Screening of crystals of two elements by volume per atom

A volume per atom of 20.6 Å³, within 0.9 Å³, is the target of this search among 13 crystals of two elements. For each candidate, the volume per atom is obtained from a separate PBE+TS calculation in VASP 6.6.1.

The candidates are listed below together with their mean atomic mass, which is known beforehand.

```
candidate    structure  mean atomic mass (u)
HgTe       zinc blende                   164
HfC          rock salt                    95
HfS2         CdI2 type                    81
BN         zinc blende                    12
WCl6               R-3                    57
PtS2         CdI2 type                    86
TiSi2             Fddd                    35
TaS2          P6_3/mmc                    82
BaS          rock salt                    85
TaSe2        CdI2 type                   113
MoSe2         P6_3/mmc                    85
InTe         rock salt                   121
PbSe         rock salt                   143
```

Candidates are selected using a trend found in earlier results for crystals of two elements: those with a higher mean atomic mass mostly have a larger volume per atom.

The calculation of PtS2 is carried out first and gives 18.1 Å³. The last result falls short of the target. A candidate with a higher mean atomic mass is therefore calculated: HfC (95 u), which yields 12.0 Å³. The result for HfC moved away from the target, contrary to the rule of thumb, which shows that the mean atomic mass is not the only factor. The search is continued. A higher mean atomic mass is sought in the next candidate because the last result lies below the target. This leads to PbSe, with 143 u, which gives 29.4 Å³. From the last two results, a linear estimate points to a mean atomic mass of roughly 119 u. Among those left, InTe is closest with 121 u. It returns 30.0 Å³. Contrary to expectation, InTe gives a value further from the target. This indicates that the mean atomic mass is not all that counts, and further candidates are considered. A lower mean atomic mass is sought in the next candidate because the last result lies above the target. This leads to TaSe2, with 113 u, which gives 21.2 Å³. This crystal is therefore accepted as the one looked for, and the search is concluded.